It is to be found which of 13 crystals of space group P1 reaches a band gap of 2.17 eV to within 0.20 eV. For this, LDA calculations in VASP 6.6.1 are run on one candidate at a time. Values of volume per atom from earlier calculations are given below for each candidate.

```
candidate      volume per atom (Å³)
Bi2Sb2Te5S                     30.7
ZrSi2GeN4O2                    13.4
Bi4Sb4Te10SeS                  30.9
CsZnBAsPO8                     14.1
Li4Si3GeO10                    11.3
Cs8Mg4SbAs3I4                  40.7
Ga4B2Sb3P3                     19.7
ZrHf3Te2S2O4                   16.1
Zr2HfTiO8                      10.8
Zn4SiGe3N8                     10.8
Li4TeSeO6                      11.3
ZrHfW2O10                      11.9
Sc2CdS4                        24.4
```

Earlier results for crystals of space group P1 show that those with a larger volume per atom mostly have a smaller band gap. This trend is used to guide the choice of candidates.

A first calculation was made for ZrHf3Te2S2O4, giving 1.59 eV. The value is too low. The search moves to a smaller volume per atom. For ZrHfW2O10, with 11.9 Å³, the result is 2.08 eV. This is the crystal that was looked for, and no further candidates are examined. In total, two runs were required.